For Sn2Se3S (P2/m) we ask which biaxial strain in the (001) plane gives a band gap of 0.386 eV within 0.020 eV. The answer comes from a series of optB88-vdW calculations carried out in CP2K 2026.2. Keep in mind that the structures were not relaxed with the same method: the relaxation was done with PBE+D3(BJ). Only 0, +1.2, +2.4 and +3.6 % can be chosen as settings for a run.

We start at +2.4 % and obtain 0.250 eV.

The result falls short of the target. To see which way to go, we make a second run at 0 %, giving 0.498 eV.

A linear estimate from the last two runs puts the target near +1.1 %. We run at +1.2 %, the closest available setting, and get 0.384 eV.

With this, we are within the tolerance of the target, and no further runs are needed.

All the runs above appear in the table below, in the order in which they were performed.

\begin{tabular}{lr}
\hline
strain (\%) & band gap (eV) \\
\hline
2.4 & 0.250 \\
0 & 0.498 \\
1.2 & 0.384 \\
\hline
\end{tabular}